Screening crystals that contain yttrium by c-axis product of resistivity and mean free path

Which of 11 crystals that contain yttrium has a c-axis product of resistivity and mean free path of 18.834 ×10⁻¹⁶ Ω m², within 0.600 ×10⁻¹⁶ Ω m²? Candidates are calculated one at a time, using r2SCAN in the unnamed plane-wave code. The table lists the Fermi velocity for each candidate. The values come from earlier calculations.

| candidate | structure | mean Fermi velocity (×10⁵ m/s) |
|---|---|---|
| YSi2 | R-3m | 5.773 |
| Y2Si | R-3m | 2.749 |
| YZrN2 | R-3m | 8.392 |
| YB2 | P6/mmm | 6.475 |
| YGa2 | P6/mmm | 6.856 |
| Y2B | R-3m | 1.800 |
| YSi2 | P6/mmm | 7.261 |
| YB2 | I4/mmm | 5.354 |
| YHfN2 | R-3m | 9.099 |
| YSi2 | I4/mmm | 8.415 |
| YAu2 | I4/mmm | 6.879 |

The choice is guided by earlier results for crystals that contain yttrium. There, a higher Fermi velocity usually means a smaller c-axis product of resistivity and mean free path.

Candidate one is YB2 (I4/mmm). Result: 6.598 ×10⁻¹⁶ Ω m². This undershoots. The search turns to Y2B, whose Fermi velocity is lower at 1.800 ×10⁵ m/s. The result is 18.748 ×10⁻¹⁶ Ω m². This crystal meets the target of 18.834 ×10⁻¹⁶ Ω m². The search stops.